Searching crystals of three elements for a target Debye temperature

Among 9 crystals of three elements, which one has a Debye temperature of 320.09 K, to within 20.00 K? Each candidate is calculated in turn with r2SCAN, using the unnamed code.

From previous calculations we already know the mean nearest-neighbour distance of each candidate. These values are collected in the following table.

| candidate | structure | mean nearest-neighbour distance (Å) |
|---|---|---|
| TaVC2 | P4/mmm | 2.16 |
| Ta2IrW | P4/mmm | 2.77 |
| HfGeO4 | P2_1/c | 1.92 |
| Th2InH4 | I4/mcm | 2.24 |
| GaInS3 | R32 | 2.48 |
| TiNbC2 | I4_1/amd | 2.18 |
| Si2SnC | P31m | 2.02 |
| Mg6Te5Se | C2/m | 2.87 |
| ZrHfSe4 | I-4m2 | 2.65 |

Among crystals of three elements, a larger mean nearest-neighbour distance has mostly gone with a lower Debye temperature in earlier results. This helps us decide which candidate to try.

We start with HfGeO4. Its Debye temperature is calculated to be 578.31 K.

The value lies above the target, and the next choice is therefore Th2InH4, with a larger mean nearest-neighbour distance of 2.24 Å. Its result is 348.95 K.

Since the value is too high, we try GaInS3, whose mean nearest-neighbour distance is larger at 2.48 Å. The result is 311.98 K.

That is within the tolerance, so the search ends here after three runs.